**A crystal with the target minimum direct gap among crystals of space group R-3m**

Among 15 crystals of space group R-3m, I searched for one whose minimum direct gap equals 2.3 eV to within 0.1 eV, using LDA (VWN) calculations in FLEUR, one candidate at a time. I took the geometries from a prior relaxation with r2SCAN.

The table below gives the known mean atomic mass for every candidate.

<table>
<tr><th>candidate</th><th>mean atomic mass (u)</th></tr>
<tr><td>NaScF4</td><td>24</td></tr>
<tr><td>Y6ScGaN8</td><td>48</td></tr>
<tr><td>LaZnPO</td><td>63</td></tr>
<tr><td>ZrHfO4</td><td>56</td></tr>
<tr><td>BAs</td><td>43</td></tr>
<tr><td>TaCuN2</td><td>68</td></tr>
<tr><td>GaAgO2</td><td>52</td></tr>
<tr><td>YTlS2</td><td>89</td></tr>
<tr><td>CsLaS2</td><td>84</td></tr>
<tr><td>Pb2TeS</td><td>144</td></tr>
<tr><td>Ca3ZnO4</td><td>31</td></tr>
<tr><td>MgZnO2</td><td>30</td></tr>
<tr><td>Cs2O</td><td>94</td></tr>
<tr><td>NaRhO2</td><td>39</td></tr>
<tr><td>InAgO2</td><td>64</td></tr>
</table>

Among crystals of space group R-3m, a higher mean atomic mass has mostly gone with a smaller minimum direct gap in earlier results, and I chose candidates accordingly. The first candidate is NaScF4, whose minimum direct gap comes out as 6.2 eV. To bring the result down, I turned to Cs2O, which has a higher mean atomic mass of 94 u. Its result is 1.3 eV. From a linear estimate based on the last two results, the target corresponds to a mean atomic mass near 80 u. The closest remaining candidate is CsLaS2, with 84 u. Its result is 2.5 eV. Drawing a straight line through the two most recent results gives a mean atomic mass of roughly 86 u. I therefore calculated YTlS2 (89 u), the nearest candidate left, and obtained 2.3 eV. That is within the tolerance of the target, and I stopped the search at this crystal.